I look among 10 crystals that contain arsenic for one with a minimum direct gap of 2.47 eV, within 0.09 eV. Each candidate is calculated separately with GLLB-SC in GPAW 26.7.0. All calculations start from structures relaxed with another method, PBE.

Below is the mean atomic mass of all candidates, known before the search.

| candidate | mean atomic mass (u) |
|---|---|
| MgSnAs2 (I-42d) | 73.21 |
| Al5GaAs6 (Pmm2) | 54.51 |
| Li3As (P6/mmm) | 23.94 |
| GaBAs2 (R3m) | 57.59 |
| K4BeAsP (R3m) | 38.76 |
| Al5InAs6 (Cm) | 58.27 |
| GaIn2AsP2 (Imm2) | 72.71 |
| AlGa2SbAs2 (I-4m2) | 73.01 |
| MgSiAs2 (Pna2_1) | 50.56 |
| AlGa2As2P (P3m1) | 57.87 |

Among crystals that contain arsenic, earlier results show that a higher mean atomic mass mostly comes with a smaller minimum direct gap. So I use the mean atomic mass to decide which candidate to try.

1. The first candidate is MgSnAs2, and its minimum direct gap comes out as 1.16 eV.
2. Too low. The next candidate should have a lower mean atomic mass, so I pick Al5GaAs6 (54.51 u), which gives 2.52 eV.

It matches the target of 2.47 eV within the tolerance, so this is the crystal I was looking for.